**Among gold-doped crystals, a crystal with a given change in volume per atom**

To find which of 15 gold-doped crystals reaches a change in volume per atom of 5.8 % within 0.2 %, calculations with PBEsol in GPAW are made candidate by candidate.

The distance to the site's neighbours of each candidate is known from earlier calculations and is listed below.

| candidate | crystal structure | defect | mean distance to neighbours (Å) |
|---|---|---|---|
| Ti | hcp | Au-doped, cell of 36 atoms | 2.8715 |
| PdSe2 | Pa-3 | Au-doped, cell of 24 atoms | 2.6872 |
| Cu | fcc | Au-doped, cell of 27 atoms | 2.5954 |
| Al5Cu | P-3m1 | Au-doped, cell of 24 atoms | 2.7500 |
| Rb2MnF4 | I4/mmm | Au-doped, cell of 28 atoms | 2.3901 |
| Ga2CdSe4 | I-4 | Au-doped, cell of 35 atoms | 2.5605 |
| Hf2PtIrSi2 | Pmc2_1 | Au-doped, cell of 24 atoms | 2.5447 |
| SnS | rock salt | Au-doped, cell of 32 atoms | 2.7818 |
| TiAl4Cu | I4/mmm | Au-doped, cell of 24 atoms | 2.7088 |
| SnPb3Te4 | P4/mmm | Au-doped, cell of 32 atoms | 3.0234 |
| Mn2SiS4 | Pnma | Au-doped, cell of 28 atoms | 2.6692 |
| Al6Ag | R-3 | Au-doped, cell of 28 atoms | 2.8487 |
| GeTe | R3m | Au-doped, −1.5% biaxial strain in the (0001) plane, cell of 32 atoms | 2.9214 |
| CoIrSi4 | R-3m | Au-doped, cell of 24 atoms | 2.5404 |
| NiPtIr2Si4 | Pm | Au-doped, cell of 32 atoms | 2.6357 |

Earlier results for gold-doped crystals show that those with a larger distance to the site's neighbours mostly have a smaller change in volume per atom, which guides the choice among these candidates.

Calculated first, Au-doped Al5Cu gives 1.6 %. Too low a result calls for a smaller distance to the site's neighbours, and Au-doped CoIrSi4, with 2.5404 Å, gives 1.6 %. That is too low, so a crystal with a smaller distance to the site's neighbours comes next: Au-doped Rb2MnF4, whose distance to the site's neighbours is 2.3901 Å. It gives 5.7 %. The crystal thus meets the target within the tolerance, and the search ended.